## On the pressure required for a given mean nearest-neighbour distance of KHf2InO6 (P4/mmm)

I searched for the pressure that gives KHf2InO6 (P4/mmm) a mean nearest-neighbour distance of 2.168 Å, accepting a deviation of 0.001 Å. All runs used r2SCAN with VASP 6.6.1. Calculations can only be run at the following settings: 0, 2.5, 5 and 7.5 GPa.

At 0 GPa, the calculation gives 2.177 Å.

At this point the result is too high. It is known that pressure usually brings the atoms closer together, so the search moves to 2.5 GPa. This gives 2.168 Å. That is close enough to the target of 2.168 Å, and the search concludes after two runs.